Here we have 11 films with (100) faces. We want one whose electron affinity is 4.488 eV, give or take 0.060 eV. The runs use PBEsol in Quantum ESPRESSO 7.5, one candidate at a time. The table shows the band gap for each candidate. These values come from earlier calculations.

```
candidate        crystal structure    film  band gap (eV)
NaLaCd4P4(100)                P2/m  21.0 Å          0.848
GaInTeS(100)                Pmn2_1   8.2 Å          0.470
La4H3N3(100)                  P2/m  18.0 Å          1.280
ZnCd4Se2S3(100)               Imm2   4.1 Å          2.123
Sr2LiReO6(100)                I4/m   8.3 Å          0.575
SiGeO4(100)                   P2_1   4.4 Å          4.242
ZnCdHgTe3(100)                Imm2   6.7 Å          1.138
ZrSiO4(100)                  I-4m2   3.7 Å          3.786
TaBiTe4(100)                Pmn2_1   5.8 Å          0.325
LiGaO2(100)                 Pna2_1  10.8 Å          1.984
ZnTl2GeSe4(100)              I-42m   7.9 Å          0.819
```

Earlier results for films with (100) faces show a pattern. Those with a larger band gap mostly have a smaller electron affinity. We use this to choose the next candidate. The first candidate is SiGeO4(100). Its electron affinity comes out as 4.131 eV. The value is below the target. Next comes ZrSiO4(100), whose band gap is smaller at 3.786 eV. The result is 3.585 eV. The rule of thumb did not work for ZrSiO4(100). Its result lies further from the target. The band gap is only part of the story. We go on. To bring the value up, a candidate with a smaller band gap was needed. The choice was ZnCd4Se2S3(100), at 2.123 eV, and its result was 3.799 eV. This lies below the target. So we move to a smaller band gap. NaLaCd4P4(100) has 0.848 eV and gives 3.474 eV. The result for NaLaCd4P4(100) moved away from the target, against the rule of thumb. So the band gap is not all that counts. We continue the search. To bring the value up, we pick a crystal with a smaller band gap: TaBiTe4(100), at 0.325 eV. This gives 4.466 eV. The result is close enough to 4.488 eV, and the search stops here.